Among 13 crystals of space group P4/mmm, we look for a bulk modulus of 82.8 GPa, to within 9.0 GPa, running optB88-vdW in SIESTA 5.4.2 for one candidate after another. Each candidate's volume per atom, known from earlier calculations, is shown in the table.

```
candidate  volume per atom (Å³)
CoIr                     12.670
LiBi                     24.403
ReTcO6                   13.459
ZrHfN2                   11.996
Y2PN                     18.993
ZrTiN2                   11.071
Rb2Sn2O5                 17.121
SrCuO2                   13.573
ZnCdO2                   11.840
La2PN                    23.641
NaBi                     29.071
Li2PbAsN                 17.074
Li5AgSO2                 13.616
```

Among crystals of space group P4/mmm, earlier results show that a larger volume per atom mostly goes with a lower bulk modulus, and the choice follows this.

The first candidate is NaBi, and its bulk modulus comes out as 29.4 GPa.

Since the result falls short of the target, LiBi follows, with a smaller volume per atom of 24.403 Å³, and yields 34.1 GPa.

Too low. Turning to a smaller volume per atom, the next candidate is La2PN (23.641 Å³), which gives 84.0 GPa.

With a result matching 82.8 GPa, this crystal is the one looked for. It took three runs.